### Worked exercise: setting the mean nearest-neighbour distance of GaInP2 (Cm) through the pressure

For GaInP2 (Cm), the question was which pressure would bring the mean nearest-neighbour distance to 2.3798 Å, within 0.0010 Å. Runs with PBEsol in VASP were made to settle it. Only 0, 0.5, 1, 1.5 and 2 GPa were open to calculation, so the answer had to be chosen from among these values.

The first run, at 0 GPa, gave 2.3997 Å. Given a value that was too high, and given that pressure usually brings the atoms closer together, the search moved to 0.5 GPa. The calculation returned 2.3945 Å. According to a straight line through the two latest points, the target lay near 1.91 GPa. A run at 2 GPa, as close to this as possible, gave 2.3796 Å. The value was within the tolerance of the target, which ended the search.